Candidate search for a given density among crystals of space group P-3m1 that contain tellurium

Among 12 crystals of space group P-3m1 that contain tellurium, one with a density of 7.040 g/cm³ ± 0.100 g/cm³ is sought. Each candidate is calculated in turn, using LDA in SIESTA. The mean atomic mass of each candidate is already known:

| candidate | mean atomic mass (u) |
|---|---|
| PtSnTe4 | 137.4 |
| Ti3TaTe8 | 112.1 |
| GeBi2Sb2Te7 | 135.6 |
| PdReTe4 | 133.8 |
| Zn2Ga2Te5 | 100.9 |
| Bi2SbTe3 | 153.8 |
| LiSbTe2 | 96.0 |
| PdMoTe4 | 118.8 |
| Ge2Sb2Te5 | 114.1 |
| Ge3Te2Se | 92.0 |
| GaInTeSe | 97.8 |
| Pb2Bi2Te5 | 163.4 |

For crystals of space group P-3m1 that contain tellurium, earlier results indicate that mean atomic masses and densities mostly rise together. Candidates are chosen accordingly.

Candidate 1, Ti3TaTe8: density 7.493 g/cm³.

A candidate with a lower mean atomic mass should bring the value down. The next one is GaInTeSe, whose mean atomic mass is 97.8 u, and it gives 5.599 g/cm³.

The value is too low. Zn2Ga2Te5, with a higher mean atomic mass of 100.9 u, comes next and gives 7.043 g/cm³.

This is the crystal that was sought. The search ends.